Which of 9 crystals that contain tungsten has a Debye temperature of 515 K, within 7 K? We calculate the Debye temperature with PET-MAD-S 1.6 in UPET, one candidate at a time.

Earlier calculations give us a starting point: the mean nearest-neighbour distance of each candidate, shown in the table below.

```
candidate  structure  mean nearest-neighbour distance (Å)
NbW3          P4/mmm                                2.774
TaW2Mo2           Cm                                2.744
WMo             Cmmm                                2.739
HfWMoC2          R3m                                2.156
TiWSn4          Fdd2                                2.824
TaNb3W4         Cmmm                                2.751
Al2WSnO8          Cm                                1.835
VWC2           P-6m2                                2.044
VWSi2           Pmmm                                2.518
```

Among crystals that contain tungsten, a larger mean nearest-neighbour distance usually goes with a lower Debye temperature, according to earlier results. This helps us decide which candidate to try next.

1. The search opens with WMo, whose calculated Debye temperature is 364 K.
2. The value lies below the target, so we turn to VWC2, whose mean nearest-neighbour distance of 2.044 Å is smaller. It comes out at 464 K.
3. We are too low, which points to a crystal with a smaller mean nearest-neighbour distance. With 1.835 Å, Al2WSnO8 fits, and it gives 519 K.

That makes this crystal the one we wanted, and the search is done.